For MnNi (CsCl type), we look for the share of Ni replaced by Pt that gives a lattice parameter a of 2.9174 Å, accepting a deviation of 0.0030 Å. The runs are done with the chgnet package at the CHGNet 0.3.0 level. For this question, only the settings 0, 6.25, 12.5 and 25 % are open to us in the runs.

Run 1 is made at 6.25 %. Result: 2.9311 Å.

That is too high. With one run we cannot tell which way to go, so a second run is made at 25 %. It gives 2.9753 Å.

From a linear estimate through the two most recent runs, the target should lie at about 0.4 %. The next run is at 0 %, the nearest available setting, and gives 2.9158 Å.

That is close enough to the target, and no further run is needed.